Search over biaxial strain in the (001) plane for LaTaO4 (Cmc2_1). Goal: band gap 3.69 eV ± 0.01 eV. Each run uses PBE in VASP. The available settings are limited to -3.6, -2.4, -1.2 and 0 %.

The search begins at 0 %, with a result of 3.40 eV.

The first run used the setting at one end of the range, and its value came out too low. That leaves only the settings on one side, so −2.4 % is tried next. It gives 3.67 eV.

The step was in the right direction but too small. At −3.6 %, further along, the result is 3.69 eV.

This is within tolerance. The search ends.